You vary the strain along [001] under uniaxial stress for SnS2 (Fd-3m) until its minimum direct gap comes to 1.11 eV within 0.01 eV. The calculations run in VASP with LDA+SOC. The structures come from an earlier relaxation with HSE06, not with the method used here. For this task, you pick your runs from -3.6, -2.4, -1.2 and 0 % and from nothing else.

A first calculation at 0 % gives 1.18 eV. The first value is too high, and the setting behind it already lies at the edge of the range. The remaining candidates all lie on one side, and −2.4 % comes next. It yields 1.04 eV. Drawing a straight line through the last two results puts the target near −1.2 %. The run at −1.2 %, the nearest setting, gives 1.11 eV. This lies within the tolerance, so the search stops.

For reference, the table below repeats each run from this section in the order in which it was performed.

```
strain (%)	minimum direct gap (eV)
0	1.18
-2.4	1.04
-1.2	1.11
```